The question was which of 15 crystals that contain cobalt had a formation energy of −0.428 eV/atom, within 0.050 eV/atom. It was answered by PBE calculations in VASP 6.6.1, one candidate after another. The table below lists the mean nearest-neighbour distance of the candidates, taken from earlier calculations.

```
candidate,mean nearest-neighbour distance (Å)
SrCoSO (Pmmm),2.251
CoPtSiGe (P2_1),2.394
Na2GaCoO4 (P-3m1),2.093
MnCo3 (C2/m),2.465
MnFeCoPt (Amm2),2.526
Li2Co3NiO8 (R3m),1.877
Fe6Co (C2/m),2.455
CoPtSeS (P-6m2),2.498
In2CoNi (P4/mmm),2.725
CoCu (P3m1),2.468
Fe3Co4Ni2Sn3 (P-3m1),2.571
Cd3CoAgPd3 (P4mm),2.780
TiNbAl5Co (P4/mmm),2.681
Nb3AlCo8 (C2/m),2.481
ZrCoSi2 (Pmn2_1),2.439
```

For crystals that contain cobalt, earlier results indicated that the formation energy is mostly higher where the mean nearest-neighbour distance is larger. This was used to pick candidates.

First, MnFeCoPt was calculated, giving −0.112 eV/atom.

The value exceeded the target, so the search moved to a smaller mean nearest-neighbour distance, taking CoPtSiGe (2.394 Å). It gave −0.299 eV/atom.

The straight line through the two latest results met the target at a mean nearest-neighbour distance of about 2.303 Å, and SrCoSO, at 2.251 Å, was the nearest candidate left. It gave −1.186 eV/atom.

The search ended without a match. Based on the results obtained and the rule that guided the search, the wanted crystal was expected to have a mean nearest-neighbour distance between 2.251 Å and 2.394 Å, but none of the untried candidates fell in that range. The closest result was that of CoPtSiGe, at −0.299 eV/atom.